Finding the biaxial strain in the (100) plane at which TiSiO4 (P2) reaches a given volume per atom

In this exercise, the biaxial strain in the (100) plane is varied until the volume per atom of TiSiO4 (P2) equals 15.3 Å³ within 0.1 Å³. The values are calculated with MACE-MPA-0 using MACE 0.3.16. Runs may be carried out at -3, -1.5, 0, +1.5 and +3 %, and at no other settings.

The first run, at 0 %, gives 16.1 Å³. We know from physics that stretching a crystal usually gives it more volume. With the present value too high, the appropriate next setting is -1.5 %, and the calculation there gives 15.7 Å³. A straight line through the last two runs reaches the target at about -3.0 %. The nearest available setting is -3 %, which gives 15.3 Å³. The result is within the tolerance, so the target of 15.3 Å³ is met and no further runs are needed.

All of the runs described so far are summarised below in the order of their execution.

```json
[
  {"strain (%)": 0, "volume per atom (Å³)": 16.1},
  {"strain (%)": -1.5, "volume per atom (Å³)": 15.7},
  {"strain (%)": -3, "volume per atom (Å³)": 15.3}
]
```